# Searching crystals that contain boron for a target maximum atomic spin moment

For 13 crystals that contain boron, the question is which one has a maximum atomic spin moment of 2.8 μB, give or take 0.1 μB. The maximum atomic spin moment of each candidate is calculated in turn with PBEsol in VASP 6.6.1. From earlier calculations, the candidates have the following values of the volume per atom.

```
candidate         volume per atom (Å³)
MnCo2NiB4 (Pm)                   7.688
FeCoNi2B2 (Fmm2)                 8.505
AlInFe4B4 (Cmmm)                 9.564
Co2NiPtB2 (Fmm2)                 9.352
MnFe3B2 (Fmm2)                   8.591
FeCoB (Fmmm)                     8.515
FeNiB2 (P2/c)                    7.745
FeCo2B (Pnma)                    9.158
NdRh3B (Pm-3m)                  14.635
ErCo3B2 (P6/mmm)                10.401
MnCoB (Pnma)                     8.606
Fe2CoPtB2 (Cm)                   9.601
MnCoPt2B2 (Cm)                  10.634
```

For crystals that contain boron, earlier results suggest that the maximum atomic spin moment is mostly larger where the volume per atom is larger. Candidates are chosen with this in mind.

A first calculation for FeNiB2 yields a maximum atomic spin moment of 0.3 μB. Too low. The search turns to NdRh3B, whose volume per atom of 14.635 Å³ is larger, and finds 2.8 μB. That makes it the crystal sought, and the search stops after two runs.